Identification among crystals that contain selenium of a crystal with a given effective hole mass

This entry records the search for a crystal, among 11 crystals that contain selenium, with an effective hole mass of 0.68 mₑ, within 0.02 mₑ. The effective hole mass is calculated with optB88-vdW in SIESTA, one candidate at a time. The table below shows the band gap of each candidate, as obtained in earlier calculations.

| candidate | band gap (eV) |
|---|---|
| ZrTiSe3S3 (Pm) | 0.4 |
| Ga2TeSe (Cm) | 0.4 |
| ZnSe (R3m) | 1.3 |
| Cd3Se2S (I-4m2) | 0.6 |
| Bi2SeS2 (P2/m) | 0.3 |
| Ga3InSe2S2 (P3m1) | 0.7 |
| Li2ZnSnSe4 (I-4) | 1.3 |
| Mg6Se5S (R3) | 2.8 |
| GaSe (R3m) | 0.5 |
| Zn6Se5S (Cm) | 1.2 |
| Mg5TeSe2S2 (I-4m2) | 2.0 |

Earlier results for crystals that contain selenium show that those with a larger band gap mostly have a larger effective hole mass. This trend guides the choice of the next candidate.

The initial calculation, for Ga3InSe2S2, returns 0.22 mₑ.

This lies below the target. With its larger band gap of 2.0 eV, Mg5TeSe2S2 is calculated next and gives 0.70 mₑ.

With this result inside the tolerance, the crystal sought has been found after two runs.